**Crystals that contain tin: selection by band gap**

One of 15 crystals that contain tin is to be found whose band gap is 1.9 eV, to within 0.1 eV. PBE calculations in VASP treat one candidate at a time. All calculations use structures relaxed earlier with PBEsol.

For all candidates, the mean atomic mass is already available:

```
candidate   structure  mean atomic mass (u)
InNiSn           Amm2                 97.41
NbSn2SbO6        Amm2                 54.81
CuAu5Sn2         Pmm2                160.73
SnSiO4          P-3m1                 35.13
SnSiO4        P-42_1m                 35.13
AgAuSn         I4/mmm                141.18
Si2GeSnO8        P2/m                 31.29
LuAuSn         P6_3mc                163.55
Si7Sn             R3m                 39.41
HfWGeSnO8        Imm2                 56.81
W3Ge2SnO15         Cm                 50.26
TiSnPb2O6        I4mm                 67.70
Sn4TeSe4S3       P3m1                 84.54
Sr2HfSnO6      P4/mmm                 56.84
Zr2HfSnO8         I-4                 50.64
```

Since earlier results for crystals that contain tin mostly pair a higher mean atomic mass with a smaller band gap, the search is guided by the mean atomic mass.

For LuAuSn, the first candidate, the band gap is 0.0 eV.

The value falls short of the target, so the choice moves to a lower mean atomic mass. InNiSn (97.41 u) gives 0.0 eV.

The result is below the target. A lower mean atomic mass is needed, so Si2GeSnO8 (31.29 u) comes next and gives 2.5 eV.

Linear estimate from the last two results: mean atomic mass about 47.16 u. The nearest remaining candidate, W3Ge2SnO15 at 50.26 u, gives 2.0 eV.

This matches the target of 1.9 eV, so this crystal is the one sought. The search ends after four runs.